Calculations with r2SCAN0 in VASP were run one candidate at a time to find which of 10 crystals of three elements gives a minimum direct gap of 5.4 eV within 0.1 eV. The geometries used were taken from prior relaxations with rev-vdW-DF2.

The table below gives the known mean atomic mass for every candidate.

| candidate | structure | mean atomic mass (u) |
|---|---|---|
| Pb2SeS | Pmn2_1 | 131.4 |
| Ge2SeS | Pmn2_1 | 64.1 |
| MnPS3 | C2/m | 36.4 |
| MnPO3 | C2/m | 26.8 |
| AlBN2 | Amm2 | 16.5 |
| CdSn3O4 | Cm | 66.6 |
| Ga2NCl | P-6m2 | 47.2 |
| MnPSe3 | C2/m | 64.6 |
| GeSn3O4 | Cm | 61.6 |
| Sn3PbO4 | Cm | 78.4 |

Earlier results for crystals of three elements showed that those with a higher mean atomic mass mostly had a smaller minimum direct gap. This trend was used to choose the next candidate.

Run one was done for CdSn3O4 and gave 2.4 eV. With the result too low, the search moved to a lower mean atomic mass: AlBN2 (16.5 u), which gave 5.4 eV. This crystal matched the requirement, and the search ended after two runs.